Among 12 crystals of space group R3c, we look for one whose minimum optical phonon frequency equals 238 cm⁻¹ within 5 cm⁻¹. VASP calculates the minimum optical phonon frequency at the PBEsol level for one candidate at a time. The following table gives the mean nearest-neighbour distance of the candidates, taken from earlier calculations.

| candidate | mean nearest-neighbour distance (Å) |
|---|---|
| CaTiO3 | 1.970 |
| AlInS3 | 2.420 |
| AlInO3 | 1.935 |
| CsGeF3 | 2.115 |
| NaTaS3 | 2.407 |
| LiOsO3 | 1.927 |
| ScAlO3 | 1.913 |
| GaInO3 | 1.980 |
| RuBiO3 | 2.098 |
| LiNbO3 | 1.917 |
| ScGaO3 | 1.960 |
| AlInSe3 | 2.561 |

Earlier results show a trend within crystals of space group R3c. A larger mean nearest-neighbour distance mostly comes with a lower minimum optical phonon frequency, which points to the next candidate.

Starting with LiNbO3, we obtain 149 cm⁻¹. Too low. The next choice is ScAlO3, with a smaller mean nearest-neighbour distance of 1.913 Å, and it returns 237 cm⁻¹. This crystal meets the target of 238 cm⁻¹, so the search ends after two runs.